### Identification of a crystal with a given band gap from among crystals of three elements

Among 14 crystals of three elements, one is sought whose band gap equals 0.851 eV within 0.080 eV. The candidates are calculated one after the other with r2SCAN in GPAW. The crystal structures had been relaxed with PBE before these calculations.

The candidates are listed below together with their known mean atomic mass.

| candidate | structure | mean atomic mass (u) |
|---|---|---|
| GaInN2 | R-3m | 53.14 |
| LiTlPd2 | I4/mmm | 106.04 |
| ZrTaGe2 | Immm | 104.36 |
| Al4SbAs3 | Pmm2 | 56.81 |
| MgTiO3 | C2/c | 24.03 |
| YScN2 | P4/mmm | 40.47 |
| Al5Sb2P3 | C2 | 47.14 |
| Al5Sb2As3 | C2 | 60.32 |
| Li4CdP2 | R-3m | 28.87 |
| Ti2As2O | Cmcm | 52.32 |
| Au2Ge2Te5 | P-3m1 | 130.80 |
| TaMo2C3 | P-6m2 | 68.15 |
| BaTiO3 | cubic perovskite | 46.64 |
| AlFeNi2 | P4/mmm | 50.05 |

The choice is guided by earlier results for crystals of three elements: where the mean atomic mass is higher, the band gap mostly takes a smaller value.

The search begins with YScN2. Its band gap is calculated to be 0.456 eV. As the value falls short of the target, the next candidate should have a lower mean atomic mass. This is Li4CdP2, at 28.87 u, which gives 0.918 eV. The result matches the target of 0.851 eV within the tolerance, so this crystal is the one looked for, found after two runs.